### Screening crystals of space group P3m1 that contain arsenic by maximum zone-centre phonon frequency without LO shift

Using PBE in GPAW, we calculate the maximum zone-centre phonon frequency without LO shift of 14 crystals of space group P3m1 that contain arsenic one after the other until one of them comes within 10.0 cm⁻¹ of 324.5 cm⁻¹.

We start from results that are already available. Earlier calculations give the following values of volume per atom for the candidates.

```
candidate   volume per atom (Å³)
AlInBiAs                    31.0
AlSb2As3                    32.1
AlInBAs3                    22.2
AlBBiAs                     22.5
B2SbAs                      16.1
Al3As2P                     22.7
AlGa2As3                    23.8
Al2BiAs                     28.1
In3SbAsP                    30.5
InBSbAs                     23.5
AlTlAsP                     25.7
Al3SbAs2                    25.7
LiCrAsI                     21.8
AlGa3SbAs3                  25.4
```

In crystals of space group P3m1 that contain arsenic, as earlier results show, the maximum zone-centre phonon frequency without LO shift mostly decreases as the volume per atom becomes larger. This served as our guide in the search.

Our first candidate, AlGa2As3, gives a maximum zone-centre phonon frequency without LO shift of 353.8 cm⁻¹. The result is above the target. We therefore pick AlGa3SbAs3, whose volume per atom is larger at 25.4 Å³, and obtain 325.4 cm⁻¹. This is the crystal we were looking for, so the search ends here.